This memo covers a search through 9 crystals that contain magnesium for a band gap of 2.111 eV, with a tolerance of 0.200 eV. I run DD-RSH-CAM calculations in VASP 6.6.1 on one candidate at a time. I did not relax the structures in this step. They had been relaxed with r2SCAN beforehand. Known values of the mean atomic mass for all candidates:

| candidate | structure | mean atomic mass (u) |
|---|---|---|
| MgZnTe2 | P-4m2 | 86.22 |
| MgAl2O4 | R3m | 20.32 |
| MgAlGaO4 | Cm | 26.43 |
| MgGeO3 | R-3 | 28.99 |
| MgPbAsP | I2_12_12_1 | 84.35 |
| Mg2SeS | R-3m | 39.91 |
| BaMg2P2 | P-3m1 | 49.58 |
| MgZn2C3N6 | C2/m | 22.93 |
| MgZnS2 | R3m | 38.45 |

Earlier results for crystals that contain magnesium show that those with a higher mean atomic mass mostly have a smaller band gap. This relation guides the choice among the candidates.

1. I began with MgPbAsP. Its band gap comes out as 0.645 eV.
2. The value lies below the target, which points to a lower mean atomic mass. The next candidate is BaMg2P2, with 49.58 u, and it yields 1.852 eV.
3. A linear estimate from the last two results points to a mean atomic mass near 42.12 u. The closest remaining crystal is Mg2SeS, at 39.91 u, which gives 3.208 eV.

I stopped the search at this point. According to the results so far and the rule that guided the selection, a suitable crystal would need a mean atomic mass between 39.91 u and 49.58 u. No remaining candidate on my list meets that condition. The nearest I reached was 1.852 eV, for BaMg2P2, over three runs in total.